Question: which of 9 crystals that contain oxygen has a mean nearest-neighbour distance of 1.99 Å, within 0.02 Å? We calculate the mean nearest-neighbour distance one candidate at a time, using SevenNet-0 in SevenNet.

Known values of mean atomic mass for the candidates:

| candidate | mean atomic mass (u) |
|---|---|
| Na2CuW2O8 (P-1) | 47 |
| HfGeSn2O8 (Cmm2) | 51 |
| SrRu2PbO6 (I-42m) | 59 |
| KLaCd2O4 (P4/mmm) | 58 |
| Zr6Al2CO (C2/m) | 63 |
| La3NbO7 (Cmcm) | 57 |
| La4SeSO4 (P2/m) | 73 |
| SiO2 (P6_322) | 20 |
| Mg6SeSO4 (P-3m1) | 27 |

In earlier results for crystals that contain oxygen, candidates whose mean atomic mass is higher mostly have a mean nearest-neighbour distance that is larger. We rely on this when choosing.

We start with KLaCd2O4. The result is 2.35 Å.

Too high. We move to a lower mean atomic mass and try Na2CuW2O8 (47 u). The result is 1.94 Å.

Drawing a straight line through the last two results gives a mean atomic mass of about 48 u. We pick HfGeSn2O8, whose mean atomic mass of 51 u is closest. It gives 1.99 Å.

The result is close enough to the target. So this crystal is the one we wanted.